**Which thickness of a film with (11-20) faces gives Cd2Hg2SeS3 (P3m1) the wanted minimum direct gap**

Using GPAW 26.7.0 with PBEsol, we vary the thickness of a film with (11-20) faces for Cd2Hg2SeS3 (P3m1) until its minimum direct gap comes to 1.570 eV, within 0.040 eV. Before these calculations, all structures were relaxed with a different method, PBE. The setting can take the values 4.3, 6.4, 8.5 and 10.7 Å, and runs at intermediate settings are not possible.

The search begins at 10.7 Å, which gives 1.204 eV.
Run one was made at the edge of the available settings. Its value was too low, which leaves settings on one side only. Setting 6.4 Å comes next and gives 1.592 eV.
This is within the tolerance, so the search stops here.